Problem: find the share of Ge replaced by C for which the mean nearest-neighbour distance of Si5Ge3Sn2 (Imm2) is 2.3296 Å, within 0.0200 Å. Method: calculations with PBEsol, carried out in the unnamed plane-wave code. Runs are possible at 0, 33.3, 66.7 and 100 % and at no other setting.

At 66.7 %, the first calculation gives 2.1881 Å.

The first result falls short of the target. A second point is needed to see the direction, so we calculate at 33.3 % and get 2.3179 Å. The search is therefore complete after two runs, with the result within the tolerance.